# Identification of a crystal with a specified electron affinity among sheets that contain copper

This section describes a search among 14 sheets that contain copper for an electron affinity of 3.364 eV, with a tolerance of 0.100 eV. Calculations are performed with PBE in VASP 6.6.1, one candidate at a time.

The following table lists the band gap of every candidate, as known from earlier calculations.

```
candidate   band gap (eV)
CuTe2Cl              0.90
CuAgI2               1.74
CuAuCl2O4            0.87
CuBr                 1.56
CuTe2Br              0.93
GaCuBr4              0.44
InCuSe2              0.98
CuInS2               1.13
InCuTe2              0.64
Cu2Te4BrCl           0.92
CuAuBr2O4            0.73
Cu2SO4               2.11
CuAuO4F2             1.10
Cu2ReBr6             0.49
```

Candidates are selected using a trend found in earlier results for sheets that contain copper: those with a larger band gap mostly have a smaller electron affinity.

The search starts with CuBr, which gives 3.709 eV. A larger band gap is sought in the next candidate because the last result lies above the target. This leads to CuAgI2, with 1.74 eV, which gives 3.368 eV. The search is complete after two runs: CuAgI2 gives 3.368 eV, which meets the target of 3.364 eV.